TaS2 (single layer): the biaxial strain in its plane that gives a minimum optical phonon frequency of 223 cm⁻¹ within 1 cm⁻¹ is sought. Each run uses PBE in Quantum ESPRESSO. Runs are possible only at -2, -1, 0, +1 and +2 %.

The first calculation, at 0 %, returns 219 cm⁻¹. The value falls short of the target. A probe at −2 % returns 227 cm⁻¹. A straight line through the last two runs reaches the target near −1.0 %. Nearest available setting −1 % gives 223 cm⁻¹. The target is met within tolerance after three runs. No further runs.